### The in-plane stress of Bi2S3 (Pnma) as a function of biaxial strain in the (001) plane

The task is to find the biaxial strain in the (001) plane that brings the in-plane stress of Bi2S3 (Pnma) to −1.640 GPa within 0.200 GPa. To this end, calculations were performed with r2SCAN+D3(BJ) in VASP 6.6.1. Runs are possible at -2.4, -1.2, +1.2 and +2.4 % and at no other settings.

The initial run was made at −2.4 % and produced −2.054 GPa. It is established that more stretching needs more tensile stress. Given that the value so far is too low, the next setting to examine is −1.2 %, and its result is −0.979 GPa. The search ends without a setting that satisfies the tolerance. The target of −1.640 GPa falls between the results for the adjacent settings −2.4 % and −1.2 %, and both remain outside the tolerance. Of these, −2.4 % comes closest, giving −2.054 GPa. A straight line between the two results would reach the target at about −1.9 %.